For Cd2AsI (P-6m2), we look for the pressure that gives a volume per atom of 27.2 Å³ within 0.1 Å³. The volume per atom is calculated with MACE-MPA-0, using MACE. Only the following settings can be used in a run: 0, 0.5, 1 and 2 GPa.

The first setting tried is 0.5 GPa, which gives 28.2 Å³. At this point the result is too high. It is known that pressure lowers the volume per atom. Applying this, the next setting is 2 GPa, and the run gives 27.2 Å³. This is within the tolerance, so the search ends.